## Search over pressure for the band gap of RbCl (rock salt)

The question was at which pressure the band gap of RbCl (rock salt) reached 7.93 eV, within 0.01 eV. It was answered with G0W0@PBE calculations in ABINIT. The geometries used here came from an earlier relaxation with r2SCAN. Runs were available for 0, 0.5, 1 and 1.5 GPa, and only for these.

The first run, at 0 GPa, gave 7.83 eV. The first run used a setting at one end of the range and gave a value that was too low. The search therefore moved to the only side left and tried 1 GPa, which gave 7.97 eV. Taking a straight line through the previous two runs, the target lay at about 0.71 GPa. 0.5 GPa was the nearest setting available and gave 7.90 eV. No setting met the tolerance. The target of 7.93 eV lay between the results for the neighbouring settings 0.5 GPa and 1 GPa, but neither was close enough. The closest was 0.5 GPa, with 7.90 eV, and a straight line between the two results reached the target at about 0.71 GPa.

Every run mentioned above appears in the table that follows, ordered as it was carried out.

| pressure (GPa) | band gap (eV) |
|---|---|
| 0 | 7.83 |
| 1 | 7.97 |
| 0.5 | 7.90 |